The question is at which biaxial strain in the (111) plane the volume per atom of SiO2 (Fd-3m) reaches 17.07 Å³, within 0.02 Å³. Calculations with PBEsol in VASP answer it. No runs can be made at settings other than -1, -0.5, 0, +0.5 and +1 %.

At +0.5 %, the first run gives 17.24 Å³.

The current value is too high. It is known that stretching a crystal usually gives it more volume. The next setting is chosen on that basis. The run uses 0 %. It gives 17.14 Å³.

A straight line through the last two runs reaches the target at about −0.35 %. The nearest available setting is −0.5 %. It gives 17.03 Å³.

The search ends without a match. The target, 17.07 Å³, falls between the results for −0.5 % and 0 %. These two settings are adjacent. Neither lies within the tolerance. The best result is 17.03 Å³, obtained with −0.5 %. Interpolating linearly gives about −0.32 %.